The biaxial strain in the (100) plane is varied for V12AlSn3 (Pmmm). The aim is a density of 6.861 g/cm³, with a tolerance of 0.007 g/cm³. VASP 6.6.1 computes each run with PBE. Only the following settings can be computed: 0, +0.75, +1.5 and +2.25 %.

We start at 0 %. The result is 6.904 g/cm³. The value so far is too high. We know that stretching a crystal usually lowers its density. The next setting is therefore +0.75 %. It gives 6.865 g/cm³. This is within the tolerance. The search ends.